**Finding a crystal with a set minimum direct gap among crystals that contain oxygen**

We search 8 crystals that contain oxygen for a minimum direct gap of 3.52 eV within 0.06 eV, calculating each candidate separately with HSE06 in Quantum ESPRESSO 7.5. The calculations start from structures already relaxed with LDA. We already know the mean atomic mass of every candidate, as the following table shows.

```
candidate   structure  mean atomic mass (u)
TiO2            Fd-3m                  26.6
Ca2ScTaO6      P4/mmm                  40.2
BaNaZrNbO6      F-43m                  44.0
BaNaZrTaO6      F-43m                  52.8
ZrTiO4          I-4m2                  33.8
ZrTiO4          P-4m2                  33.8
Ba2ScTaO6      P4/mmm                  59.7
SiO2            Fd-3m                  20.0
```

Among crystals that contain oxygen, a higher mean atomic mass mostly goes with a smaller minimum direct gap, according to earlier results. The search uses this to pick candidates.

ZrTiO4 (P-4m2) comes first and gives a minimum direct gap of 4.13 eV.

The result exceeds the target. We pick Ca2ScTaO6, with a higher mean atomic mass of 40.2 u, and obtain 3.54 eV.

The result falls within the tolerance of the target, so this crystal is the one sought, found after two runs.